## Finding the thickness of a hydrogen-capped film with (110) faces that gives C (diamond) a chosen band gap

Problem: find the thickness of a hydrogen-capped film with (110) faces for which the calculated band gap of C (diamond) lies within 0.04 eV of 2.27 eV. Method: PBE, in GPAW. Only the following settings are available for runs: 3.8, 6.3, 8.8 and 11.4 Å.

At 3.8 Å, the starting point, the result is 2.76 eV.

The result at the extreme setting exceeds the target, which leaves settings on a single side. Of these, 6.3 Å is the next to run, and it returns 2.27 eV.

The value falls within the tolerance, so no further runs are needed. In all, the search took two runs.